I tried to determine the biaxial strain in the (001) plane at which SiGe3 (P-4m2) reaches a Poisson's ratio of 0.188, allowing a deviation of 0.003. All runs were done with PBEsol in Quantum ESPRESSO 7.5. Only -3, -1.5, 0, +1.5 and +3 % could be used as settings in my runs.

I began with a run at 0 %, which gave 0.212. The value was above the target, but with only one run I did not know in which direction to change the setting. I therefore tried -3 % next and got 0.257. From a linear estimate based on the last two runs, the target should be at about +1.6 %. I ran the closest available setting, +1.5 %, and got 0.198. That step was in the right direction, though not large enough, so I kept going to +3 %. There I got 0.189. The result is within the tolerance, which ended the search after four runs.